Target for this search: a density of 6.917 g/cm³ for Ge2SnAs (Pmm2), within 0.030 g/cm³, set by choosing the pressure. The runs are done with PET-OMAD-S in UPET 0.3.1. The available settings are 0, 2, 4 and 8 GPa, and runs at settings in between are not possible.

The search begins at 0 GPa, which gives 6.741 g/cm³. At present the value is too low. Physics tells us that pressure raises the density, so 4 GPa comes next. Its result is 7.093 g/cm³.

A straight line through the last two runs reaches the target at about 2.0 GPa. The nearest available setting is 2 GPa, which gives 6.928 g/cm³. The search is complete after three runs, since the value meets the tolerance.